## Finding a crystal with a set elastic constant C11 among crystals of space group P4/mmm that contain nickel

The question is which of 16 crystals of space group P4/mmm that contain nickel has an elastic constant C11 of 315.66 GPa, within 7.00 GPa. I answer it by calculating the candidates one after another with MACE-MPA-0 in MACE. I start from earlier calculations, which give the volume per atom for every candidate:

| candidate | volume per atom (Å³) |
|---|---|
| V13Ni3 | 12.907 |
| ZnCr2Ni3 | 11.497 |
| HfAlNi6 | 12.132 |
| Mn2Zn3Ni | 13.059 |
| Al4NiCu2Pt | 13.175 |
| Fe5Co2Ni3 | 11.499 |
| Fe2CoNi4Pd | 11.851 |
| Co4Ni5Mo3 | 11.764 |
| FeCoNi5Pd | 11.704 |
| TaNiSi2 | 13.390 |
| NiIrSi4 | 14.525 |
| ZnNi3Ru2 | 12.284 |
| NiPdSn4 | 22.472 |
| FeNi | 11.384 |
| Al2Ni3Cu | 11.798 |
| Hf2NiRu | 16.650 |

I used a trend from earlier results for crystals of space group P4/mmm that contain nickel. Those with a larger volume per atom mostly have a lower elastic constant C11.

1. I started with ZnCr2Ni3. Its elastic constant C11 comes out as 273.89 GPa.
2. Since the result is too low, I moved to FeNi, whose volume per atom is smaller at 11.384 Å³. The result is 313.05 GPa.

This crystal is the one that matches the target of 315.66 GPa, so the search is complete.